Candidates: 12 crystals that contain fluorine. Wanted: a transverse speed of sound of 1.31 km/s, tolerance 0.06 km/s. The transverse speed of sound is computed candidate by candidate with CHGNet 0.3.0 in the chgnet package. The mean atomic mass is already known for every candidate:

| candidate | structure | mean atomic mass (u) |
|---|---|---|
| MnF2 | rutile | 31 |
| Cs2NiF6 | Fm-3m | 49 |
| Rb2SnF6 | P-3m1 | 45 |
| CuSnPF | P4/mmm | 58 |
| K2SnF6 | P-3m1 | 35 |
| MgCoF4 | Cmmm | 27 |
| Na2NiF6 | Fm-3m | 24 |
| Cs2SnF6 | P-3m1 | 55 |
| Tl2SnF6 | P-3m1 | 71 |
| Ba2Fe2Se2OF2 | I4/mmm | 66 |
| Na2FeCoF6 | C2/m | 27 |
| CsRbSiF6 | F-43m | 40 |

For crystals that contain fluorine, earlier results link mean atomic mass and transverse speed of sound. A higher mean atomic mass mostly means a lower transverse speed of sound. The next candidate is chosen on that basis. The first candidate is CsRbSiF6. Its transverse speed of sound comes out as 1.22 km/s. The result is below the target. MnF2 has a lower mean atomic mass (31 u) and is tried next. It gives 2.51 km/s. Linear estimate: mean atomic mass about 39 u. Closest left: K2SnF6, at 35 u. Value: 1.30 km/s. This is the crystal that was looked for. The search ends here.